Here the question is which of 11 crystals that contain lithium gives a density of 3.21 g/cm³. A deviation of 0.30 g/cm³ is allowed. The density is calculated candidate by candidate, using PET-OMAD-S in UPET.

No calculation is needed for the mean atomic mass. It is known for every candidate, as listed.

```
candidate	structure	mean atomic mass (u)
LiAg	I4_1/amd	57.41
Li2AgBi	P4/mmm	82.68
LiInO2	R-3m	38.44
CsLiSe	P4/nmm	72.94
LiZnPt2	P4/mmm	115.62
LiHgN	half-Heusler	73.85
Li3Al2	R-3m	14.96
K4Li4Te3S	I4mm	49.92
LiNbS3	R3c	39.21
LiInSn	half-Heusler	80.16
LiIn2Ru	Heusler	84.41
```

For crystals that contain lithium, earlier results link two properties. When the mean atomic mass is higher, the density is mostly higher. The search follows this trend.

The first candidate is CsLiSe. Its density comes out at 4.34 g/cm³. The value is too high. The next crystal, LiAg, has a lower mean atomic mass: 57.41 u. It gives 6.15 g/cm³. The result for LiAg moved away from the target. This goes against the rule of thumb. So the mean atomic mass is not all that counts. The search goes on. Since the result is above the target, the next candidate should have a lower mean atomic mass. We choose LiNbS3 (39.21 u), which gives 3.46 g/cm³. The value lies within the tolerance. The crystal we wanted has been found.